Calculations with mBEEF in VASP 6.6.1 serve to find the share of Cr replaced by Ru that brings the density of TaCrN (P4/nmm) to 14.0 g/cm³, to within 0.1 g/cm³. Calculations are available only at 0, 25, 50, 75 and 100 %, so the answer must be chosen from these settings.

Starting at 50 % gives 13.3 g/cm³. With the value below the target and no slope available from one run, a second run is made at 75 %, giving 13.6 g/cm³. The last step went the right way but not far enough, so the next run goes further, to 100 %. It gives 14.0 g/cm³. The target of 14.0 g/cm³ is thereby reached within the tolerance, after three runs in total.